**Finding a crystal with a given minimum direct gap among crystals that contain cadmium**

Among 12 crystals that contain cadmium, we look for a minimum direct gap of 1.97 eV with a tolerance of 0.06 eV. The minimum direct gap of each candidate is calculated with PBE in FLEUR MaX-R8.1, one at a time. Before these calculations, the structures had been relaxed with PBEsol, which is a different method. We already know the mean atomic mass of each candidate. These values are listed here.

```
candidate          structure  mean atomic mass (u)
Mg2ZnCdS4               C2/m                  44.3
Mg2ZnCdO4               P4mm                  36.3
CsCdF3      cubic perovskite                  60.5
K4CdAs2                 R-3m                  59.8
MgCdS2                   R3m                  50.2
ZnCd2S3                I-4m2                  64.4
ZnCdSe2                 P3m1                  83.9
Cd3HgTe4                 R3m                 131.0
ZnCd3Se2S2              Cmm2                  78.1
CaCd2P2                P-3m1                  65.4
BaCdFeH6               F-43m                  34.6
CdSnS2                  R-3m                  73.8
```

The choice is guided by earlier results for crystals that contain cadmium. In these, the crystals with a higher mean atomic mass mostly have a smaller minimum direct gap.

First, ZnCd2S3 is calculated. The result is a minimum direct gap of 1.36 eV. To raise the result, we choose a lower mean atomic mass. The candidate MgCdS2 (50.2 u) gives 1.97 eV. This result is within the tolerance, so this is the crystal being sought.